# Finding the thickness of a film with (11-20) faces that gives Ca3Se2S (P-6m2) a chosen mean nearest-neighbour distance

Our task is to find the thickness of a film with (11-20) faces for which the mean nearest-neighbour distance of Ca3Se2S (P-6m2) comes to 2.800 Å, allowing a deviation of 0.004 Å. The calculations are done with PBE in CP2K 2026.2. The calculations can only be run at the following settings: 4.1, 6.1, 8.2 and 10.2 Å.

Our first calculation is at 4.1 Å. The result is 2.751 Å. With the starting setting at one extreme and its result too low, the remaining options all lay in one direction. Following that direction, 6.1 Å was run next and gave 2.775 Å. Since the last step helped but did not reach the target, we take 8.2 Å, further along, and get 2.802 Å. That is close enough to the target of 2.800 Å, and no further runs were needed. In total the search took three runs.